**Which biaxial strain in the (0001) plane gives AlN (wurtzite) the mean nearest-neighbour distance we want**

The question is at which biaxial strain in the (0001) plane the mean nearest-neighbour distance of AlN (wurtzite) reaches 1.883 Å, within 0.001 Å. I answer it with PBEsol calculations in VASP. I can run the calculations at -0.75, 0, +0.75 and +1.5 % and at no other settings.

The first run, at 0 %, gives 1.891 Å.

The value so far is too high. Since stretching a crystal usually moves its atoms apart, I move to -0.75 %, which gives 1.883 Å.

This meets the target 1.883 Å within the tolerance, so no further runs are needed.